# Screening crystals that contain cadmium for a target effective hole mass

This search goes through 10 crystals that contain cadmium to find one with an effective hole mass of 0.554 mₑ within 0.030 mₑ. The calculations use LAK in VASP 6.6.1, one crystal at a time. The crystal structures used here had been relaxed beforehand with PBE. The table below gives the minimum direct gap of the candidates, as obtained in earlier calculations.

```
candidate    structure  minimum direct gap (eV)
Mg2Zn5CdTe8        R3m                    1.636
Be2CdHgTe4        P3m1                    1.202
Cd5Hg3SeS7         R3m                    0.344
Mg2ZnCdO4          R3m                    2.139
Mg3Cd5SeS7         R3m                    2.147
CdPbTeSe           R3m                    1.464
Mg2Zn5CdS8         R3m                    2.637
Zn3Cd5SeS7         R3m                    1.905
Cd3Sn3Se5S        P3m1                    1.153
Be2CdHgSe4        P3m1                    1.277
```

Earlier results for crystals that contain cadmium show that those with a larger minimum direct gap mostly have a larger effective hole mass. This guides the choice of the next candidate.

A first calculation, for Be2CdHgTe4, yields 0.293 mₑ. To bring the value up, we go to a larger minimum direct gap. The candidate Mg2Zn5CdTe8, at 1.636 eV, gives 0.425 mₑ. A straight line through the last two results places the target at a minimum direct gap of about 2.060 eV. The closest remaining candidate is Mg2ZnCdO4 (2.139 eV), which gives 1.238 mₑ. Following a straight line through the last two results, the target should lie near a minimum direct gap of 1.716 eV. The closest remaining candidate, Zn3Cd5SeS7 at 1.905 eV, gives 0.483 mₑ. The search ends here without a match. Based on the results so far and the rule that guided the search, the wanted crystal should have a minimum direct gap between 1.905 eV and 2.139 eV, but none of the untried candidates falls in that range. The closest result came from Zn3Cd5SeS7, at 0.483 mₑ.